Among 14 crystals of space group P2_1/c, the task is to find one with a mean nearest-neighbour distance of 2.26 Å, within 0.03 Å. Candidates were run with LDA in SIESTA, one by one. The mean atomic mass of every candidate is already known and is listed below.

```
candidate  mean atomic mass (u)
MnIrS4                     62.6
TaMoO4                     56.8
Sn2SeS                     87.1
PdPtTe4                   135.3
SnSiO4                     35.1
IrP2                       84.7
CoSb2                     100.8
IrRuSe4                   101.5
Sn3O4                      60.0
HfTaO4                     70.6
TaIrO4                     72.9
ZrTiO4                     33.8
ZrS2                       51.8
WO2                        71.9
```

For crystals of space group P2_1/c, previous calculations suggest a simple rule: where the mean atomic mass is higher, the mean nearest-neighbour distance is mostly larger. The next candidate is picked accordingly.

The first candidate is ZrTiO4, whose mean nearest-neighbour distance comes out at 1.95 Å. Too low, so we looked for a higher mean atomic mass. The choice is MnIrS4, whose mean atomic mass is 62.6 u, and the result is 2.22 Å. A linear estimate from the last two results points to a mean atomic mass near 66.9 u. The closest remaining candidate is HfTaO4, at 70.6 u, which yields 2.01 Å. Contrary to the rule of thumb, HfTaO4 took the value further from the target. The mean atomic mass is evidently not the only factor, so the search carries on. Since the value is too low, the next candidate should have a higher mean atomic mass. That is Sn2SeS, at 87.1 u, and it yields 2.69 Å. Drawing a straight line through the two most recent results gives a mean atomic mass of roughly 76.7 u. Among those left, TaIrO4 (72.9 u) is nearest, and its result is 2.00 Å. Since the value is too low, the next candidate should have a higher mean atomic mass. That is IrP2, at 84.7 u, and it yields 2.25 Å. This crystal meets the target of 2.26 Å and is the one we wanted. The search took six runs.